Target: a minimum direct gap of 4.533 eV for SiC (zinc blende), within 0.050 eV. The thickness of a hydrogen-capped film with (110) faces is varied, and each run is calculated with PBE0@PBE in GPAW 26.7.0. The crystal structures were relaxed beforehand with PBE. Runs can be made at 4.7, 6.2, 7.8 and 9.3 Å and at no other settings.

The first run, at 6.2 Å, gives 4.088 eV.

Since the value is too low and one point gives no direction, 4.7 Å is tried next, giving 4.530 eV.

With the target of 4.533 eV met within tolerance, no further run is needed. The search took two runs.